## Searching among crystals that contain caesium for a chosen Young's modulus

Suppose we need a crystal with a Young's modulus of 44.1 GPa, within 1.0 GPa, from a set of 13 crystals that contain caesium. Calculations with PBE in CP2K 2026.2 are done for one candidate after another.

The table below lists the mean nearest-neighbour distance of each candidate, taken from earlier calculations.

```
candidate,mean nearest-neighbour distance (Å)
CsPbI2Cl (P4/mmm),3.31
Cs2SnI6 (Fm-3m),3.23
Cs2HfI6 (Fm-3m),3.17
CsHgF3 (cubic perovskite),2.54
Cs2WCl6 (Fm-3m),2.69
CsPbI2Cl (Pmmm),3.29
CsPbF3 (cubic perovskite),2.67
Cs2AgAsCl6 (Fm-3m),2.80
Cs2Pb2I3Br3 (Pmmm),3.33
CsCuCl3 (cubic perovskite),2.71
Cs2TeI6 (Fm-3m),3.29
CsKPdBr4 (Pmmm),2.82
Cs2Ge2I3Br3 (Pmmm),3.12
```

Since earlier results for crystals that contain caesium show that a larger mean nearest-neighbour distance mostly goes with a lower Young's modulus, this trend serves as a guide in the search.

For Cs2WCl6, the first candidate, the result is 11.1 GPa. The value lies below the target, so the next candidate should have a smaller mean nearest-neighbour distance. We choose CsHgF3 (2.54 Å) and obtain 45.6 GPa. Being above the target, this points to a larger mean nearest-neighbour distance, so we try CsPbF3 at 2.67 Å. It yields 44.6 GPa. The result agrees with 44.1 GPa within the tolerance, so this is the crystal that was sought.